**Which pressure gives TlBiS2 (R-3m) the elastic constant C12 I wanted**

At what pressure does TlBiS2 (R-3m) reach an elastic constant C12 of 44 GPa, within 1 GPa? I worked it out with PET-OMAD-S calculations in UPET. My runs are limited to 0, 2, 4 and 6 GPa, with nothing in between.

At 0 GPa the first calculation gives 24 GPa.

A run at one limit of the range gave a value that is too low. The search can only move inward from there. Next comes 2 GPa, with a result of 30 GPa.

The straight line through the last two results hits the target around 6.7 GPa. The closest setting is 6 GPa, and that gives 44 GPa.

That falls inside the tolerance, and the search took three runs in total.